This section asks what share of Sc replaced by Ga brings the lattice parameter c of Sc2GeO5 (C2/c) to 10.4912 Å. A tolerance of 0.0200 Å applies, and the calculations use r2SCAN in the unnamed code. The accessible settings are limited to 0, 33.3, 41.7, 91.7 and 100 %.

A first run at 0 % gives 10.6545 Å.

The first run used an extreme setting, and its value was too high. Only settings on one side therefore remain. The next run uses 41.7 %. It gives 10.4908 Å.

This meets the target of 10.4912 Å within the tolerance. Two runs were needed in total.